### Target ionisation energy among films with (010) faces

We want to find, among 14 films with (010) faces, one with an ionisation energy of 7.7 eV, give or take 0.1 eV. Candidates are calculated one after another with PBEsol in VASP. For the structures, we used geometries relaxed with PBE. Earlier calculations provide the band gap for every candidate, shown here.

\begin{tabular}{lrrr}
\hline
candidate & crystal structure & film & band gap (eV) \\
\hline
MgV2O6(010) & C2/m & 6.9 Å & 2.79 \\
ZnBe3TeSe2S(010) & Cm & 3.8 Å & 1.74 \\
TeO2(010) & P2\_12\_12\_1 & 10.2 Å & 2.83 \\
YTaO4(010) & P2/c & 5.5 Å & 4.61 \\
YSc2N3(010) & Immm & 4.7 Å & 0.45 \\
SiGeO4(010) & P2\_12\_12 & 4.7 Å & 3.50 \\
Ge2N2O(010) & Cmc2\_1 & 5.8 Å & 1.40 \\
GaInS3(010) & Cm & 5.7 Å & 1.28 \\
Si3GeSn2(010) & Cm & 8.2 Å, H-capped & 0.84 \\
SnSiO4(010) & Cmmm & 16.3 Å & 1.32 \\
MgZnO2(010) & C2/m & 7.6 Å & 0.75 \\
AlIn4As5(010) & Cm & 8.6 Å & 0.93 \\
ZnWO4(010) & P2/c & 11.6 Å & 2.87 \\
ZnCdHgTe3(010) & Cm & 9.2 Å & 1.08 \\
\hline
\end{tabular}

The choice is guided by earlier results for films with (010) faces, in which candidates with a larger band gap mostly have a higher ionisation energy.

1. The first candidate is TeO2(010), and its ionisation energy comes out as 5.8 eV.
2. This is below the target, so we move to a crystal with a larger band gap, namely SiGeO4(010) (3.50 eV), which gives 7.8 eV.

This is the crystal we were looking for, so the search ends here.